Task: tune the strain along [0001] under uniaxial stress until Au (P6_3/mmc) has a uniaxial stress of 1.04 GPa, within 0.20 GPa. All runs are PBEsol in GPAW. The available settings are limited to -1.5, -0.75, +0.75 and +1.5 %, and the answer must be sought among these.

At +1.5 % the first run comes out at 1.61 GPa. +0.75 % is the next setting to try, since the current value is too high and more stretching needs more tensile stress. It comes out at 0.72 GPa. Between +0.75 % and +1.5 %, which sit next to each other among the available settings, the result passes through 1.04 GPa, but neither run lands within the tolerance. We keep +0.75 % as the closest, at 0.72 GPa. Drawing a straight line between the two gives about +1.02 % for the target.